Question: which of 13 crystals that contain tantalum has a formation energy of -0.38 eV/atom, within 0.09 eV/atom? The formation energy is calculated with PBEsol in Quantum ESPRESSO 7.5, one candidate at a time.

From earlier calculations, the candidates have the following mean nearest-neighbour distances:

```
candidate           mean nearest-neighbour distance (Å)
Ta2NbP3 (P-6)                                     2.418
TaWMo2N4 (Pmm2)                                   2.161
TaPO5 (P4/nmm)                                    1.613
TaIrO4 (P2_1/c)                                   2.015
TaNbO5 (Cm)                                       1.883
ZrTaCN (P4/mmm)                                   2.240
NaLiTa2O6 (P4/mmm)                                2.132
Ta2ZnO6 (P4_2/mnm)                                1.992
Ta4CN (P312)                                      2.154
TiTaRe2 (Pmmm)                                    2.680
TiTaN2 (P3m1)                                     1.962
TaWCN (P4/mmm)                                    2.163
KNaTaNbO6 (F-43m)                                 2.147
```

Since a larger mean nearest-neighbour distance has mostly meant a higher formation energy for crystals that contain tantalum in earlier results, the next candidate is picked by its mean nearest-neighbour distance. The first candidate, TiTaRe2, gives -0.27 eV/atom. The result is too high. Next comes Ta2NbP3, whose mean nearest-neighbour distance is smaller (2.418 Å). It gives -0.43 eV/atom. This crystal fits the target, so the search stops here.